Target: an elastic constant C11 of 75 GPa, within 4 GPa. Candidates: 10 crystals that contain potassium. Method: PBEsol in the unnamed code, one calculation per candidate.

For every candidate, earlier calculations provide the volume per atom, listed below.

| candidate | structure | volume per atom (Å³) |
|---|---|---|
| K4PbP2 | R-3m | 37.002 |
| KLaZrO4 | P4/nmm | 15.650 |
| KInS2 | I4/mcm | 24.752 |
| KNaMnCl6 | P312 | 27.865 |
| K2ZrSb2S6 | P-3 | 26.486 |
| KMg2InS4 | I-42m | 24.574 |
| KZnF3 | cubic perovskite | 13.309 |
| K4I3Cl | Im-3m | 35.327 |
| KPdF3 | cubic perovskite | 15.093 |
| K2ZnCdP2 | P-6m2 | 25.596 |

The choice is guided by a trend seen earlier for crystals that contain potassium: those with a larger volume per atom tend to have a lower elastic constant C11.

The first candidate is KPdF3, with an elastic constant C11 of 134 GPa. The result is above the target. Moving to a larger volume per atom, we try KMg2InS4 (24.574 Å³), which gives 92 GPa. A straight line through the last two results puts the target at a volume per atom of about 28.412 Å³. Of the crystals left, KNaMnCl6 comes nearest, at 27.865 Å³, and gives 23 GPa. Joining the last two results with a straight line suggests a volume per atom near 25.385 Å³. Among those left, K2ZnCdP2 is nearest with 25.596 Å³. It comes out at 108 GPa. The last two results, taken on a straight line, suggest a volume per atom of roughly 26.477 Å³. Nearest to that among the rest is K2ZrSb2S6 (26.486 Å³), giving 73 GPa. This crystal fits the target, and the search ends here.